### Search among crystals that contain cadmium for a target mean nearest-neighbour distance

This report tracks a search among 10 crystals that contain cadmium for a mean nearest-neighbour distance of 2.616 Å within 0.020 Å, using mBEEF in VASP, one candidate per run.

For guidance, the table gives the mean atomic mass of every candidate, already known.

| candidate | mean atomic mass (u) |
|---|---|
| CdSe (zinc blende) | 96 |
| Mg2Cd3Te5 (I-4m2) | 102 |
| CdS (zinc blende) | 72 |
| CdS (P3m1) | 72 |
| MgCd2Te3 (Pm) | 105 |
| CdZnS2 (P-4m2) | 60 |
| Mg2Cd3S5 (I-4m2) | 55 |
| Cd2Ag3BiO6 (C2/m) | 71 |
| CdS (P6_3mc) | 72 |
| Mg2Cd3Se5 (I-4m2) | 78 |

In earlier results for crystals that contain cadmium, the mean nearest-neighbour distance is mostly larger where the mean atomic mass is higher. This is used to pick candidates. Run 1, Cd2Ag3BiO6: 2.122 Å. Since the value is too low, we pick MgCd2Te3, whose mean atomic mass is higher at 105 u. The result is 2.816 Å. A straight line through the last two results meets the target at a mean atomic mass of about 95 u, so we calculate CdSe, the nearest remaining at 96 u, and get 2.670 Å. The result is above the target, so the next candidate has a lower mean atomic mass. Mg2Cd3Se5, at 78 u, gives 2.612 Å. This crystal fits the target within tolerance, so the search stops here.